Tuning the strain normal to the plane of Sc2Ni3Ru3C2 (P-4m2) through the biaxial strain in the (001) plane

The question for Sc2Ni3Ru3C2 (P-4m2) is this: at which biaxial strain in the (001) plane does its strain normal to the plane come to -0.620 %, within 0.200 %? Calculations with MACE-MPA-0 in MACE 0.3.16 will tell us. In answering this, we are restricted to the settings at which a run can be made, namely -2, -1, +1 and +2 %.

The first run, at +2 %, gives -1.437 %.

So far the result is too low. Physics tells us that a crystal that is stretched in a plane usually gets thinner across it, and following that hint we move to +1 %, where the value comes out at -0.740 %.

The result therefore lies close enough to the target of -0.620 %, and we stop after two runs.